# Screening crystals that contain chlorine for a given band gap

Using GPAW with r2SCAN, we calculate the band gap of 14 crystals that contain chlorine one at a time, until one reaches 4.149 eV within 0.200 eV. For reference, we list the formation energy of each candidate. These values come from earlier calculations.

| candidate | structure | formation energy (eV/atom) |
|---|---|---|
| HfCl2 | fluorite | -0.98 |
| Li2BrCl | Fd-3m | -1.94 |
| Mn4AsC2Cl | P-6m2 | -0.18 |
| CaCl2 | Pnnm | -2.73 |
| Rb2ICl | P4/mmm | -1.99 |
| RbKLiInCl6 | F-43m | -1.91 |
| SnPbCl2F2 | P4mm | -1.88 |
| Rb2AlTlCl6 | P4/mmm | -1.64 |
| Cs2SnPCl | P-6m2 | -0.88 |
| K2WBr5Cl | I4mm | -1.32 |
| Cs2GeCl6 | Fm-3m | -1.66 |
| CsNaCl2 | R-3m | -2.11 |
| Hg2ICl | I4mm | -0.59 |
| BaCl2 | fluorite | -2.93 |

Among crystals that contain chlorine, a higher formation energy has mostly gone together with a smaller band gap in earlier results. This helps us decide which candidate to try next.

We start the search with RbKLiInCl6 and obtain 3.598 eV. We are below the target, and a crystal with a lower formation energy comes next: CsNaCl2, at -2.11 eV/atom. Its result is 5.290 eV. The last two results give a linear estimate. The target should lie at a formation energy of about -1.98 eV/atom. Among those left, Rb2ICl is closest at -1.99 eV/atom. It yields 4.022 eV. That matches the target of 4.149 eV, so this is the crystal we wanted, and the search is complete after three runs.